Locating a prescribed minimum direct gap within a set of crystals that contain gallium

Which of 16 crystals that contain gallium has a minimum direct gap of 2.50 eV, within 0.09 eV? Calculations with MS2 in VASP 6.6.1 are run for one candidate at a time. The atomic positions and cell shapes had been optimised with PBEsol in advance. The mean atomic mass is already known for every candidate. The table below lists it.

| candidate | structure | mean atomic mass (u) |
|---|---|---|
| Sc4GaN5 | I4/m | 31.96 |
| Y5GaN6 | P-6m2 | 49.86 |
| YGa2InO6 | P-3m1 | 43.92 |
| GaIn3P4 | Amm2 | 67.26 |
| GaInN2 | P-4m2 | 53.14 |
| Sr2NbGaO6 | P4/mmm | 43.39 |
| GaInS3 | R32 | 56.14 |
| Ga2SbAs | P-4m2 | 84.03 |
| AlGa3As3P | Pm | 61.49 |
| YGaN2 | I4_1/amd | 46.66 |
| GaAlP2 | R3m | 39.66 |
| Al2GaInP4 | R3m | 45.30 |
| AlGa4BN6 | P3m1 | 33.39 |
| AlGaInP3 | P3m1 | 50.74 |
| AlGaIn6As8 | Pm | 86.56 |
| AlGa4AsP4 | Imm2 | 50.47 |

Earlier work on crystals that contain gallium links the mean atomic mass to the minimum direct gap inversely. Where the mean atomic mass is higher, the minimum direct gap mostly falls. This guides the selection. AlGa4AsP4 is calculated first. The result is 1.78 eV. Too low a value calls for a lower mean atomic mass. The candidate AlGa4BN6, with 33.39 u, is calculated next and gives 2.56 eV. This crystal meets the target of 2.50 eV within the tolerance. Two runs were needed in total.